Using CP2K with PBEsol, we calculate the density of 15 crystals that contain copper one at a time, until one reaches 5.197 g/cm³ within 0.200 g/cm³.

Each candidate's mean atomic mass is known beforehand and given below.

```
candidate       structure  mean atomic mass (u)
CuSn2            fluorite                   100
SrCu7O12             Im-3                    36
Al3Cu                R-3m                    36
CuO           zinc blende                    40
LaHf2CuO6          P4/mmm                    66
Al3CuAg              P3m1                    50
Cu2Pt3              P-3m1                   142
Nb2Cu3Ag             P3m1                    81
InCuSn       half-Heusler                    99
Al4NiCuRhRu            Pm                    54
ZnCu2GeSe4          I-42m                    73
MnCu2SnSe4          I-42m                    77
In2CuAgS4            Ama2                    66
Ti2Cu3Ag             P3m1                    66
Al8Cu3Ag             C222                    43
```

Guiding the search is a trend seen earlier in crystals that contain copper, whose members with a higher mean atomic mass mostly show a higher density.

1. The first candidate is CuSn2, with a density of 7.240 g/cm³.
2. With the result too high, we turn to Nb2Cu3Ag, which has a lower mean atomic mass (81 u). Result: 9.074 g/cm³.
3. The result of Nb2Cu3Ag moved away from the target, against the rule of thumb, so mean atomic mass is not all that counts. The search continues. With the result too high, we turn to Al8Cu3Ag, which has a lower mean atomic mass (43 u). Result: 4.607 g/cm³.
4. A straight line through the last two results puts the target at a mean atomic mass of about 48 u. Of the candidates left, Al3CuAg comes nearest with 50 u, and it gives 5.135 g/cm³.

With this result, the crystal that was looked for is found after four runs.